Finding the biaxial strain in the (001) plane that gives HfCl4 (P2/c) a target volume per atom

The target here is a volume per atom of 27.52 Å³ for HfCl4 (P2/c), accepted within 0.08 Å³. Runs at different values of the biaxial strain in the (001) plane are calculated with rev-vdW-DF2 in VASP until one meets it. No run can be made at settings other than -2, -1, 0, +1 and +2 %.

The first run, at 0 %, gives 26.71 Å³. A result that is too low can be corrected with a known relation, namely that stretching a crystal usually gives it more volume. Following it, the search continues at +2 %, which gives 27.53 Å³. That is close enough to the target of 27.52 Å³, and the search stops after two runs. An interpolation between the runs puts the point of exactly 27.52 Å³ at about +1.98 %.